### Adjustment of strain along [111] under uniaxial stress to reach the required band gap of AlN (zinc blende)

At which strain along [111] under uniaxial stress does the band gap of AlN (zinc blende) come to 4.605 eV, within 0.002 eV? Calculations with G0W0@PBE in ABINIT answer this. The geometries used here come from an earlier relaxation with PBEsol. Runs are available only at the following settings: 0, +0.8, +1.6 and +2.4 %.

The search starts at 0 %, which gives 4.612 eV. The extreme setting used first gave a value above the target, so the search continues on one side only, with +1.6 %. The result is 4.569 eV.

Between 0 % and +1.6 % the result crosses the target. The run at +0.8 % gives 4.606 eV. 4.606 eV at +0.8 % is within tolerance. The search is complete. Interpolation between the runs puts exactly 4.605 eV at about +0.822 %.